The task is to find, among 12 films that contain gallium, a crystal with an electron affinity of 4.32 eV, within 0.03 eV. We calculate the electron affinity for one candidate after another, with PBEsol in GPAW. The crystal structures used here had been relaxed beforehand with PBE. For reference, we list the band gap of each candidate. These values come from earlier calculations.

| candidate | crystal structure | film | band gap (eV) |
|---|---|---|---|
| AlGa2SbP2(11-20) | P3m1 | 8.1 Å | 0.9 |
| Al2GaSb3(11-20) | P3m1 | 4.4 Å | 1.4 |
| GaIn2Sb2As(010) | Cm | 6.7 Å | 0.4 |
| Al2GaAsP2(11-20) | P3m1 | 7.9 Å | 1.2 |
| AlGaInAs3(010) | Cm | 8.3 Å | 1.2 |
| Al4GaAs5(100) | Imm2 | 6.1 Å | 0.3 |
| Al10Ga5Sb6As9(100) | – | 10 Å, Sb at the surface | 0.3 |
| ScAl2Ga3N6(10-10) | P31m | 9.8 Å | 2.2 |
| GaInSbAs(11-20) | P3m1 | 4.4 Å | 1.6 |
| GaInP2(11-20) | P3m1 | 8.1 Å | 1.6 |
| AlGa3AsP3(010) | Cm | 7.9 Å | 1.3 |
| Ga4SbAsP2(11-20) | – | 8 Å, As at the surface | 1.3 |

The choice is guided by what earlier results show for films that contain gallium. Within this group, a larger band gap mostly comes with a smaller electron affinity.

1. The calculation for Al10Ga5Sb6As9(100) comes first and gives 4.39 eV.
2. Since the value is too high, the next candidate should have a larger band gap. We take GaIn2Sb2As(010), with 0.4 eV, which gives 4.33 eV.

That matches the target of 4.32 eV, so this is the crystal we wanted, and the search is complete after two runs.